I search for the biaxial strain in the (0001) plane that gives YSc2N3 (P-3m1) a density of 5.378 g/cm³ (tolerance 0.020 g/cm³), calculating with PBEsol in VASP. My calculations are restricted to -4.5, -3, -1.5 and 0 %, so the answer has to come from those runs.

Starting point: 0 %, giving 5.008 g/cm³.
The last result is too low, and stretching a crystal usually lowers its density. I therefore chose -3 % as the next setting. Result: 5.245 g/cm³.
Taking the last two points as a straight line puts the target at roughly -4.7 %, so I go to -4.5 %, the nearest setting. It gives 5.371 g/cm³.
This is close enough to 5.378 g/cm³, and the search ends.

Table of all runs so far, in the order made:

```
strain (%),density (g/cm³)
0,5.008
-3,5.245
-4.5,5.371
```